Matching a desired density within crystals of space group C2/m

To find which of 16 crystals of space group C2/m has a density of 13.06 g/cm³ within 0.50 g/cm³, calculations with MACE-MPA-0 in MACE 0.3.16 were carried out candidate by candidate.

The mean atomic mass of each candidate is already known and is listed below.

| candidate | mean atomic mass (u) |
|---|---|
| LiFeAgTe2 | 85.2 |
| HfCdO3 | 67.8 |
| PtRu2 | 132.4 |
| Zn6HgO7 | 50.3 |
| NaMnO2 | 27.5 |
| Ca2TaBiO6 | 56.6 |
| CoIr2Ru | 136.1 |
| Na2LaLuS4 | 61.0 |
| FeMoB8 | 23.8 |
| ZrPtSn2Se8 | 96.3 |
| CoNiRu2Si8 | 45.4 |
| Zr2W3Si4 | 94.0 |
| Cu2Pt | 107.4 |
| Fe7Co | 56.2 |
| FeCo | 57.4 |
| TiO2 | 26.6 |

Earlier results for crystals of space group C2/m show that those with a higher mean atomic mass mostly have a higher density. This relation was used to guide the choice of candidates. For Ca2TaBiO6, the first candidate, the calculation gave 6.54 g/cm³. A crystal with a higher mean atomic mass was needed after this low value, and Cu2Pt, at 107.4 u, was calculated, giving 13.35 g/cm³. At 13.35 g/cm³, the result for Cu2Pt meets the target, and the search was concluded after two runs.